The volume per atom of MoS2 (R3m) is to be brought to 18.160 Å³ (tolerance 0.010 Å³) by varying the strain along [11-20] under uniaxial stress. Each run uses r2SCAN+rVV10 in VASP 6.6.1. Available settings for the runs: 0, +0.8, +1.6 and +2.4 %. No other values can be run.

First run at 0 %: 18.008 Å³. So far the value is too low. The next run uses +0.8 %, chosen because stretching a crystal usually gives it more volume. It gives 18.080 Å³.

The last two runs, joined by a straight line, put the target near +1.69 %. At +1.6 %, the nearest setting, the result is 18.153 Å³. That meets the target 18.160 Å³ within tolerance. Search stopped after three runs.